**Selecting a crystal by formation energy from crystals that contain lanthanum**

This section looks among 12 crystals that contain lanthanum for one whose formation energy lies within 0.080 eV/atom of −1.417 eV/atom. Each candidate was calculated in turn with SevenNet-0 in SevenNet 0.13.0.

For each candidate, the mean nearest-neighbour distance was already available from earlier calculations. These values are as follows.

```
candidate	mean nearest-neighbour distance (Å)
LaNbO4 (Cmmm)	2.081
BaLaMn2Sb4 (I4mm)	3.025
La2SnPbO6 (R-3)	2.209
La2TiFeS6 (Fm-3m)	2.444
La2ScAlO6 (C2/m)	2.041
La2LuYO6 (Pm)	2.258
Sr3LaTa3O12 (R3m)	2.078
Ba2LaTaO6 (Pmm2)	2.157
La2AlBiO6 (R-3)	2.091
K3LaBr6 (Fm-3m)	3.212
LaScO3 (Pnma)	2.174
LaSmCl6 (P-6)	2.909
```

For crystals that contain lanthanum, earlier results indicate that the formation energy is mostly higher where the mean nearest-neighbour distance is larger. I chose the candidates accordingly.

A first calculation for BaLaMn2Sb4 gave −0.545 eV/atom. The value was too high. La2TiFeS6 has a smaller mean nearest-neighbour distance (2.444 Å) and gave −1.409 eV/atom. That places the crystal within the tolerance, and the search among the candidates ended there.